Which of 11 crystals that contain tin has a shear modulus of 35.21 GPa, within 3.00 GPa? The shear modulus is calculated with PBEsol in VASP, one candidate at a time.

Known mean nearest-neighbour distance of the candidates, from earlier calculations, is listed below.

```
candidate      structure  mean nearest-neighbour distance (Å)
Ti2GeSnO8           Immm                                 1.93
SiSn              P6_3mc                                 2.59
Sn2TeS              R-3m                                 2.95
Si5GeSn2            Amm2                                 2.42
SiGe2SnO8           C2/m                                 1.85
GeSn3O8             C2/m                                 1.97
Sn3Te2Se           P-3m1                                 3.07
BaSrHfSnO6      P4_2/mmc                                 2.22
Si3GeSn2            Imm2                                 2.47
InPtSn      half-Heusler                                 2.77
Mg2SiSnN4            I-4                                 1.88
```

Earlier results for crystals that contain tin show that those with a larger mean nearest-neighbour distance mostly have a lower shear modulus. This guides the choice here. The search starts with Si5GeSn2, which gives 44.26 GPa. The result exceeds the target, so the search moves to a larger mean nearest-neighbour distance: Si3GeSn2 (2.47 Å) yields 41.97 GPa. That is too high, so a crystal with a larger mean nearest-neighbour distance is next: SiSn, at 2.59 Å. It gives 38.38 GPa. On a straight line through the last two points, the target lies near a mean nearest-neighbour distance of 2.70 Å. InPtSn (2.77 Å) is nearest and yields 33.26 GPa. Target met: InPtSn gives 33.26 GPa, after four runs.